The question for this part of the work was which of 8 crystals that contain ruthenium reaches a maximum instantaneous d-shell moment of 2.8 μB, within 0.1 μB. We answered it with PBEsol+DMFT calculations in w2dynamics, one candidate after another. We took the crystal structures as relaxed earlier with PBEsol. The calculations assume a paramagnet at 600 K.

As a starting point, the maximum lasting d-shell moment of each candidate, obtained in earlier calculations, is given in the table below.

| candidate | structure | max. lasting moment of a d shell (μB) |
|---|---|---|
| GaCo4Ru3 | P4/mmm | 0.36 |
| LaRu2Ge2 | I4/mmm | 0.07 |
| MnRu | CsCl type | 3.00 |
| AgRu | P4/mmm | 0.45 |
| RuMo | Pmma | 0.12 |
| Ni2Pt12Ru | I4/m | 0.38 |
| Ba2ScRuO6 | Fm-3m | 2.31 |
| Fe2RuSn3 | Imma | 2.20 |

Earlier results for crystals that contain ruthenium show that those with a larger maximum lasting d-shell moment mostly also have a larger maximum instantaneous d-shell moment, and this was used to guide the choice of candidates. We began with Ni2Pt12Ru and obtained a maximum instantaneous d-shell moment of 1.6 μB. That was lower than wanted, so the search continued with Ba2ScRuO6, which has a larger maximum lasting d-shell moment at 2.31 μB. Its result was 2.6 μB. A linear estimate from the latest two points places the target at a maximum lasting d-shell moment of about 2.70 μB, and MnRu, whose maximum lasting d-shell moment of 3.00 μB is closest among those left, gave 3.3 μB. No crystal matching the target of 2.8 μB was found. According to the rule that steered the search and the values computed so far, the wanted crystal would have a maximum lasting d-shell moment somewhere between 2.31 μB and 3.00 μB, and the untried candidates all lie outside this window. The result closest to it was Ba2ScRuO6's, at 2.6 μB, after three runs in all.